Goal: a lattice parameter a of 7.377 Å ± 0.020 Å for CdP2 (I4_122), by varying the share of Cd replaced by Zn. Calculations: PBE+D3, SIESTA. Runs are possible only at 0, 25, 50, 75 and 100 %.

First, at 0 %, the result is 7.699 Å. Since the first run, at an end setting, already gave a value that is too high, only one side is left. Next: 50 %, giving 7.490 Å. Drawing a straight line through the last two results gives roughly 77 %. The closest setting, 75 %, yields 7.380 Å. This lies within the tolerance. Done after three runs.

Here are the runs in the order they were carried out.

| share replaced (%) | a (Å) |
|---|---|
| 0 | 7.699 |
| 50 | 7.490 |
| 75 | 7.380 |